**Choice of pressure for a target maximum atomic spin moment of Co3Pt (Cu3Au type)**

Target: a maximum atomic spin moment of 1.675 μB for Co3Pt (Cu3Au type), within 0.005 μB. The pressure is varied, and each run is calculated with PBEsol in GPAW. Calculations are available only at 0, 5, 10, 15 and 20 GPa.

The run at 0 GPa comes first and gives 1.776 μB. With the value of the first run too high at the extreme setting, the search can proceed in one direction only. It continues with 5 GPa, giving 1.754 μB. By linear estimate from the last two runs, the target lies at about 23.0 GPa. The run at 20 GPa, the nearest setting available, gives 1.675 μB. This satisfies the target within tolerance, and the search ends.